## Finding the biaxial strain in the (0001) plane that gives Te (P3_221) the wanted mean nearest-neighbour distance

This entry tracks the search for the biaxial strain in the (0001) plane that brings the mean nearest-neighbour distance of Te (P3_221) to 2.9147 Å, within 0.0004 Å, using PBE+D3(BJ) calculations in GPAW. Runs exist for -2.25, -1.5, -0.75 and 0 % and for no other settings.

The search begins at -0.75 %, with a result of 2.9118 Å.

That is too low, and one run doesn't show which way to go, so a second run follows at -1.5 %. It gives 2.9146 Å. It is within the tolerance, so the search is done after two runs.